To find an electronic permittivity of 7.702 within 0.200 among 13 crystals of two elements, the candidates are calculated one by one with PBE+D3(BJ) in VASP. Earlier calculations give the minimum direct gap of each candidate, listed in the following table.

```
candidate,minimum direct gap (eV)
MgI2 (CdI2 type),3.757
SbI3 (P-31m),1.737
AsI3 (R-3),2.000
SiS2 (P2_1/c),3.115
HfSe2 (CdI2 type),1.382
PI3 (R-3),2.034
BaI2 (Pnma),3.288
ScI3 (P-31m),2.058
HgO (P3_221),1.292
HfS2 (CdI2 type),1.801
AlAs (zinc blende),2.027
AuI (P4_2/ncm),1.658
CdCl2 (CdI2 type),3.603
```

For crystals of two elements, earlier results indicate that the minimum direct gap and the electronic permittivity mostly move in opposite directions: a larger minimum direct gap tends to accompany a smaller value of electronic permittivity. The choice of candidates follows this.

The first candidate is HfSe2, with an electronic permittivity of 12.673.

To bring the value down, the next candidate is SiS2, with a larger minimum direct gap of 3.115 eV. Its result is 4.798.

Too low a value calls for a smaller minimum direct gap, so ScI3 (2.058 eV) follows. It gives 5.597.

Because the result is too low, AuI is calculated next. Its minimum direct gap of 1.658 eV is smaller, and it yields 7.611.

This is the crystal that was looked for, and the search ends.